Which thickness of a film with (010) faces gives TaWMoP3 (Amm2) a work function of 4.466 eV, to within 0.001 eV? We find out by calculating with r2SCAN in the unnamed code. The geometry comes from another method: we relax each crystal structure with PBEsol before computing anything else. The settings we can actually compute are 4.9, 6.5, 8.1 and 9.7 Å, and that is the full list.

We begin with 4.9 Å, which gives 4.587 eV. Starting at an end of the range, we get a value that is too high. That leaves one direction to search in. 6.5 Å comes next and gives 4.483 eV. The value moves toward the target without reaching it. We step further to 9.7 Å and get 4.463 eV. We now have the target between 6.5 Å and 9.7 Å, so the next run is at 8.1 Å. It gives 4.466 eV. Close enough: the result sits within the tolerance, so the search ends here.

Here are all the runs we just went through, in the order we made them.

```
thickness (Å),work function (eV)
4.9,4.587
6.5,4.483
9.7,4.463
8.1,4.466
```